Candidates from 12 crystals that contain antimony are calculated one by one with LDA in VASP 6.6.1 until one has an effective electron mass of 0.74 mₑ within 0.03 mₑ. From earlier calculations, the candidates have the following band gaps.

```
candidate            band gap (eV)
Ga3SbAsP (Imm2)              0.295
Li2TaSbO6 (R3)               3.226
InAlSb2 (P-4m2)              0.553
Cs2Cd2Sb2SeS5 (Cm)           1.076
Ba2TaSbO6 (Fm-3m)            1.530
Cs8Mg4SbAs3I4 (P1)           1.038
CsHgSbS3 (Cmc2_1)            1.166
Al6Sb2As3P (Pmm2)            0.755
Cs2Hg2Sb2Se3S3 (Cm)          0.911
Cs2Hg2Sb2SeS5 (Cm)           1.060
Cs2LiSbI6 (Fm-3m)            1.585
Sr2AgSbO6 (I4/m)             0.806
```

The choice uses the trend found earlier for crystals that contain antimony: a larger band gap mostly comes with a larger effective electron mass.

The search begins with Cs2Cd2Sb2SeS5, with an effective electron mass of 0.29 mₑ. Being too low, the result calls for a larger band gap. Cs2LiSbI6, with 1.585 eV, gives 0.33 mₑ. A larger band gap should raise the result, so Li2TaSbO6 (3.226 eV) is calculated next, giving 0.74 mₑ. The search therefore ends here, with this crystal as the one sought.